Among 12 crystals of three elements, we look for one with a longitudinal speed of sound of 4.56 km/s, within 0.10 km/s. The longitudinal speed of sound is calculated with SevenNet-0 in SevenNet for one candidate after another.

We start from values of volume per atom that were already calculated for every candidate:

```
candidate              volume per atom (Å³)
TiBeCo2 (Heusler)                     10.93
ZnHgSe2 (P3m1)                        27.16
Ti2WSi2 (P4/mbm)                      15.01
Zn2PbO4 (Cmmm)                        13.17
CdGeP2 (I-42d)                        23.19
PdPtSi (half-Heusler)                 15.75
Ta2Co12P7 (P-6)                       11.40
Al6Sb5As (P3m1)                       29.06
Nb2VNi (Ama2)                         15.36
NbCr2C3 (P-3m1)                        9.44
CuAuSn2 (Imm2)                        21.57
CoWGe (P-62m)                         13.54
```

We let earlier results for crystals of three elements guide the choice. In those, a larger volume per atom mostly came with a lower longitudinal speed of sound.

We begin with NbCr2C3, for which the calculation gives 7.74 km/s.

Since we are above the target, we choose a crystal with a larger volume per atom. ZnHgSe2, at 27.16 Å³, gives 3.18 km/s.

Joining the last two results by a straight line, we expect the target at a volume per atom near 21.80 Å³. The closest remaining candidate is CuAuSn2 (21.57 Å³), which gives 3.02 km/s.

For CuAuSn2, the result went the wrong way despite the rule of thumb. Clearly the volume per atom does not decide everything, and the search goes on. We fall short of the target, so the next candidate is Zn2PbO4, with a smaller volume per atom of 13.17 Å³. Its result is 4.96 km/s.

By a straight-line estimate, we want a volume per atom of about 14.90 Å³. The remaining candidate closest to this is Ti2WSi2, at 15.01 Å³, and it gives 5.85 km/s.

The result for Ti2WSi2 moved away from the target, against the rule of thumb, so the volume per atom is not all that counts. We continue the search. Since we are above the target, we choose a crystal with a larger volume per atom. PdPtSi, at 15.75 Å³, gives 4.49 km/s.

The search is finished, since this crystal comes close enough to 4.56 km/s. It took six runs.